# Reaching a chosen mean nearest-neighbour distance in CoNiGe2 (Pmn2_1) by adjusting the biaxial strain in the (001) plane

This work finds, by PBE calculations with VASP, the biaxial strain in the (001) plane for which the mean nearest-neighbour distance of CoNiGe2 (Pmn2_1) equals 2.3378 Å to within 0.0010 Å. The accessible settings are limited to -2, -1, 0, +1 and +2 %.

The first run, at 0 %, gives 2.3426 Å. At this stage the result is too high. It is known that stretching a crystal usually moves its atoms apart. The search therefore moves to -2 %, which yields 2.3335 Å.

From a straight line through the two latest results, the target lies near -1.1 %. We use -1 %, the closest setting, and obtain 2.3376 Å. The result agrees with the target of 2.3378 Å within the tolerance, and the search is complete.